# Matching a target volume per atom among crystals of space group P3m1

Among 13 crystals of space group P3m1, a crystal with a volume per atom of 28.40 Å³, within 0.70 Å³, was sought. Candidates were calculated one after another with PBEsol in the unnamed code.

The table below gave the known mean atomic mass of each candidate.

```
candidate      mean atomic mass (u)
TiNb2GeC4                        44
YTiCdSi2                         61
Ba4AlGa3Si4H4                    56
KLuCdH6                          37
RbK2Nb3O9                        39
Cu2IBr                           83
Cd4As2S                          90
AlIn3AsN3                        61
ScAlIn4As2N4                     61
Hg6Se5S                         136
TiMoC2                           42
Mg2Zn3CdO6                       38
Ag2AuSb                         134
```

Earlier results for crystals of space group P3m1 had shown that those with a higher mean atomic mass mostly had a larger volume per atom. This guided the choice of candidates. YTiCdSi2 was calculated first and gave 20.65 Å³. Since the value was below the target, the search moved to a higher mean atomic mass with Cd4As2S, at 90 u, which gave 28.49 Å³. The result matched the target of 28.40 Å³ within the tolerance, so this crystal was the one sought.